# Selecting from films with (111) faces by work function

Calculations with PBEsol in the unnamed code, done for one candidate at a time, are used to find which of 11 films with (111) faces has a work function of 5.064 eV, within 0.050 eV. Known values of mean nearest-neighbour distance, from earlier calculations, are collected in the table below for all candidates.

| candidate | crystal structure | film | mean nearest-neighbour distance (Å) |
|---|---|---|---|
| Th2Pb3Bi3(111) | – | 11 Å, Bi at the surface | 3.3006 |
| Ti3Au(111) | Cu3Au type | 13.9 Å | 2.8177 |
| V(111) | bcc | 16.2 Å | 2.4487 |
| NbCd3(111) | – | 12 Å, Cd at the surface | 2.9371 |
| Fe2Ni3Pd3(111) | – | 8 Å, Pd at the surface | 2.4440 |
| Ru(111) | fcc | 10.9 Å | 2.5995 |
| MnBe3(111) | Cu3Au type | 11.2 Å | 2.2102 |
| Ti3Ag(111) | Cu3Au type | 9.3 Å | 2.7919 |
| Cu2Ru3(111) | – | 11 Å, Cu at the surface | 2.6166 |
| Ga3InAu2(111) | – | 14 Å, In at the surface | 2.6494 |
| TmMg3(111) | Cu3Au type | 5.4 Å | 3.2092 |

Since earlier results for films with (111) faces show a smaller work function mostly where the mean nearest-neighbour distance is larger, the candidates are chosen with this in mind.

A first calculation, for NbCd3(111), yields a work function of 4.163 eV.

The next candidate, Fe2Ni3Pd3(111), has a smaller mean nearest-neighbour distance (2.4440 Å), as the last result was too low. It gives 5.248 eV.

Linear estimate from the last two results: a mean nearest-neighbour distance of about 2.5276 Å. Nearest among those left is Ru(111) with 2.5995 Å. Its result is 5.092 eV.

Ru(111) meets the target with 5.092 eV, after three runs.